This search targets a band gap of 1.737 eV (within 0.030 eV) for GaInN2 (R-3m), varying the pressure. All runs use HSE06@PBE in GPAW. Before the calculations, the structures were relaxed using PBEsol. Runs can be performed at 0, 4, 8 and 16 GPa, but not at any intermediate setting.

At 0 GPa, the first result is 1.540 eV.
A value that is too low at an end setting leaves only one direction open. Moving that way, we try 8 GPa next and find 1.807 eV.
The target lies between the results at 0 GPa and 8 GPa, so we try 4 GPa in between, which gives 1.680 eV.
No available setting meets the tolerance. The neighbours 4 GPa and 8 GPa bracket the target of 1.737 eV, and 4 GPa comes closest at 1.680 eV. Linear interpolation puts the target near 5.8 GPa.